For Mg4Te2SeS (P-42m), we want the biaxial strain in the (001) plane that gives an in-plane stress of 0.47 GPa within 0.05 GPa. Calculations with MACE-MPA-0 in MACE 0.3.16 settle this. Keep in mind that runs can be done only at -1, -0.5, +0.5 and +1 %.

The search begins with a run at +0.5 %, which gives 0.23 GPa. Our value is too low. It is known that more stretching needs more tensile stress. Following that, we try +1 % and obtain 0.44 GPa. That is within the tolerance, which ends the search after two runs.